Here's a search for the biaxial strain in the (100) plane at which Ni2Pt2Si3Ge (Pm) has a volume per atom of 13.991 Å³ (tolerance 0.020 Å³). All runs are PBEsol, done in CP2K. We can only run at -1.6, -0.8, 0, +0.8 and +1.6 %, which means the closest match among those is the best we can report.

Starting at 0 %, the result is 13.889 Å³. The current value is too low, and stretching a crystal usually gives it more volume. That makes +0.8 % the sensible next step. It gave 14.001 Å³. That's within the tolerance, so the search is done. For exactly 13.991 Å³, interpolation between runs gives a setting of about +0.729 %.